Among 10 crystals that contain magnesium, one was sought with an effective electron mass of 0.220 mₑ, within 0.010 mₑ. The PBE calculations, run in CP2K, took one candidate at a time. The atomic positions and cells came from an earlier relaxation with r2SCAN.

The minimum direct gap of the candidates had been calculated before, and the values appear in the table below.

```
candidate     structure  minimum direct gap (eV)
Mg2TiGeO6            Cc                      3.8
Mg3Zn2Cd3Te8         Pm                      1.1
MgZn2Te3           Imm2                      1.5
Mg3Zn3Al4N8          C2                      2.2
MgSiSnO5           Amm2                      2.7
Mg2SiGeO6            R3                      4.9
MgZn4O5          P6_3mc                      1.1
Mg3Pb3Se4S2        P4mm                      1.1
MgCdSn2O6            R3                      1.9
Mg2Cd4Se3S3        P3m1                      1.1
```

Previous calculations on crystals that contain magnesium had shown a tendency for the effective electron mass to be larger when the minimum direct gap was larger. That tendency guided which candidate came next.

First came Mg3Zn2Cd3Te8, and its effective electron mass turned out to be 0.100 mₑ.

Too low, and the search moved to a larger minimum direct gap, choosing MgCdSn2O6 (1.9 eV), which gave 0.224 mₑ.

This crystal met the target, and the search ended there.